### Locating the share of Se replaced by S at which MgSe (NiAs type) attains a given density

At what share of Se replaced by S does the density of MgSe (NiAs type) reach 2.73 g/cm³, within 0.08 g/cm³? We answer this with r2SCAN+D4 calculations in the unnamed plane-wave code. Runs are limited to 0, 16.7, 66.7, 83.3 and 100 %, and no intermediate settings are available.

The initial calculation at 66.7 % yields 3.24 g/cm³. Because this is above the target and one run cannot show the trend, a second run at 83.3 % is needed. It yields 2.97 g/cm³. From the last two runs, a linear estimate puts the target at roughly 98 %. The run at 100 %, the nearest available setting, gives 2.68 g/cm³. This agrees with the target of 2.73 g/cm³ within the tolerance, and the search ends after three runs.